Adjusting biaxial strain in the (001) plane to reach a target density in ZrTiNbN3 (I4mm)

Calculations at the PBE level in Quantum ESPRESSO 7.5 are used here to find at which biaxial strain in the (001) plane the density of ZrTiNbN3 (I4mm) equals 6.94 g/cm³, within 0.01 g/cm³. Runs are possible only at the following settings: -1, -0.5, 0, +0.5 and +1 %.

Starting at +1 %, the calculation gives 6.83 g/cm³.

Our value at this stage is too low, and stretching a crystal usually lowers its density. The next setting is therefore 0 %, with a result of 6.94 g/cm³.

That is close enough to 6.94 g/cm³, and the search stops after two runs.